### Finding the right pressure for a chosen density in Al2In2SbN3 (P3m1)

The goal is a density of 5.839 g/cm³ for Al2In2SbN3 (P3m1), give or take 0.007 g/cm³. The question is what pressure gets there. We use LDA calculations in CP2K 2026.2 to find out. Runs were possible at a fixed set of settings only. These were 0, 0.5, 1 and 2 GPa.

A first calculation at 0 GPa gives 5.800 g/cm³.

The current value is too low. Here the physics helps, since pressure raises the density. The next setting is therefore 0.5 GPa. It gives 5.839 g/cm³.

That meets the target of 5.839 g/cm³, so the search is over.